The task was to find the biaxial strain in the (001) plane that brought the density of CaH2CClO3 (C2/m) to 2.49 g/cm³, within 0.01 g/cm³. Calculations were done with r2SCAN in VASP 6.6.1. The available runs covered -2, -1, 0, +1 and +2 % and no other settings.

A first run at +1 % gave 2.40 g/cm³. The value was too low. Since stretching a crystal usually lowers its density, the next run used −1 %, which gave 2.46 g/cm³.

A linear estimate from the last two runs put the target near −2.0 %, so we ran at −2 %, the closest setting available. It gave 2.49 g/cm³. This met the target of 2.49 g/cm³ within the tolerance after three runs in total.